Calculations with VASP at the PBEsol level are applied to 13 crystals of space group P4/mbm, one at a time, to find a crystal whose density of states near the Fermi level is 0.648 states/eV per atom within 0.010 states/eV per atom.

The table below lists the volume per atom of each candidate, taken from earlier calculations.

| candidate | volume per atom (Å³) |
|---|---|
| YB2C2 | 9.971 |
| Ga2Mo3 | 14.909 |
| La2InNi2 | 21.545 |
| NaAsTe2 | 26.517 |
| RbAsTe2 | 33.920 |
| V3B2 | 9.632 |
| MnMo2B2 | 10.356 |
| Mo3C2 | 10.788 |
| SrRuO3 | 11.947 |
| Ga3Ge2 | 18.997 |
| Ti2PdSi2 | 14.483 |
| Zr2InAu2 | 20.116 |
| Ti2PtSi2 | 14.485 |

Since earlier results for crystals of space group P4/mbm show that those with a larger volume per atom mostly have a higher density of states near the Fermi level, the volume per atom of each candidate offered a guide to where its density of states near the Fermi level would lie.

1. Calculated first, NaAsTe2 has a density of states near the Fermi level of 0.739 states/eV per atom.
2. As the result exceeds the target, the search turns to a crystal with a smaller volume per atom, namely La2InNi2 (21.545 Å³), and obtains 0.655 states/eV per atom.

This crystal is therefore the one that was sought, and the search ended there.